We search 13 crystals that contain scandium for one with a band gap of 1.7 eV to within 0.2 eV. Candidates are calculated one after another using PBE in VASP.

The mean nearest-neighbour distance of each candidate is known from earlier calculations and is listed in the following table.

| candidate | structure | mean nearest-neighbour distance (Å) |
|---|---|---|
| Lu2ScIn9 | P-3m1 | 3.225 |
| YScAlInN4 | Pmm2 | 2.205 |
| ScAuO2 | R-3m | 2.079 |
| Sc2BiN3 | Immm | 2.257 |
| Sc3InC | Pm-3m | 2.467 |
| YScGaInN4 | Pmm2 | 2.235 |
| LuScAl2O6 | R32 | 1.939 |
| ScNb3Al12 | P4mm | 2.779 |
| Sc2AlGaO6 | R-3 | 1.964 |
| Sc2S3 | C2/m | 2.564 |
| ScBe5 | P6/mmm | 2.262 |
| LaSc2AlN4 | I-4m2 | 2.180 |
| TmSc | WC type | 3.393 |

Earlier results for crystals that contain scandium show that those with a larger mean nearest-neighbour distance mostly have a smaller band gap. This tendency guides the choice among the candidates.

A first calculation for ScBe5 yields 0.0 eV. The result lies below the target. Moving to a smaller mean nearest-neighbour distance, we calculate LuScAl2O6 (mean nearest-neighbour distance 1.939 Å) and find 4.0 eV. From the last two results, a linear estimate suggests a mean nearest-neighbour distance of about 2.125 Å. We therefore calculate ScAuO2, whose mean nearest-neighbour distance of 2.079 Å is the closest left, and obtain 1.8 eV. This value agrees with the target of 1.7 eV within the tolerance, so this crystal is the one looked for.